We look for the pressure that brings the lattice parameter a of Ga3InSe2S2 (P3m1) to 3.7602 Å, within 0.0060 Å, using PET-OMat-S+D3(BJ) calculations in UPET. Only the settings 0, 1.5, 3 and 6 GPa are available for runs.

The first run, at 3 GPa, gives 3.6888 Å.

The result so far is too low. As pressure usually shortens the lattice parameters, the search moves to 0 GPa, which yields 3.7561 Å.

The result is close enough to 3.7602 Å, and the search is complete after two runs.